The aim was to find which of 8 crystals with the spinel structure had a Young's modulus of 114.97 GPa, within 5.00 GPa. The Young's modulus was calculated for one candidate at a time with PET-MAD-S 1.6 in UPET.

The table below lists the mean nearest-neighbour distance of each candidate, taken from earlier calculations.

```
candidate	mean nearest-neighbour distance (Å)
In2CdO4	2.1873
MgIn2O4	2.0722
MgAl2Se4	2.5493
ZrHf2N4	2.1134
Na2WSe4	2.5151
CaIn2O4	2.2011
Na2WS4	2.3904
ZnIn2O4	2.0664
```

Previous results for crystals with the spinel structure indicated that the Young's modulus mostly fell as the mean nearest-neighbour distance rose, those with a larger mean nearest-neighbour distance having a lower Young's modulus. The search followed this. The first candidate was MgAl2Se4, with a Young's modulus of 82.32 GPa. Since the value fell short of the target, Na2WSe4, with its smaller mean nearest-neighbour distance of 2.5151 Å, was taken next, giving 30.95 GPa. With Na2WSe4, the result moved away from the target despite its mean nearest-neighbour distance. The rule of thumb did not hold here, and the search went on. Since the value fell short of the target, Na2WS4, with its smaller mean nearest-neighbour distance of 2.3904 Å, was taken next, giving 39.01 GPa. Too low, so the search moved to a smaller mean nearest-neighbour distance, choosing In2CdO4 at 2.1873 Å. It gave 118.46 GPa. This was the crystal that was sought, and the search stopped after four runs.